Determination of the pressure required for a target lattice parameter c in La2Ti3Ag2O10 (I4/mmm)

For La2Ti3Ag2O10 (I4/mmm), the pressure required to bring the lattice parameter c to 27.36 Å, within 0.04 Å, was established by a series of LDA calculations with Quantum ESPRESSO 7.5. The available settings are restricted to 0, 2.5, 5, 7.5 and 10 GPa.

At 0 GPa, a value of 27.84 Å was obtained. The value obtained so far was too high. Since pressure usually shortens the lattice parameters, the search moved to 2.5 GPa, which gave 27.58 Å. A linear estimate based on the last two results places the target near 4.6 GPa. The closest available setting is 5 GPa, at which 27.37 Å was obtained. This result agrees with the target within the tolerance, so that no further runs were required.